## In-plane stress of Hf3Al3C5 (P6_3/mmc) as a function of biaxial strain in the (0001) plane

The biaxial strain in the (0001) plane at which the in-plane stress of Hf3Al3C5 (P6_3/mmc) comes to 9.39 GPa, within 1.00 GPa, is sought. Calculations were performed with r2SCAN in VASP 6.6.1. No settings other than -2, -1, +1 and +2 % were considered in the calculations.

The value obtained in the first run, at +1 %, is 5.19 GPa. The next run used +2 %, which gave 9.94 GPa. This setting was chosen on the side indicated by physics, since more stretching needs more tensile stress and the preceding value was too low. The deviation from the target is within the tolerance. The search was therefore closed.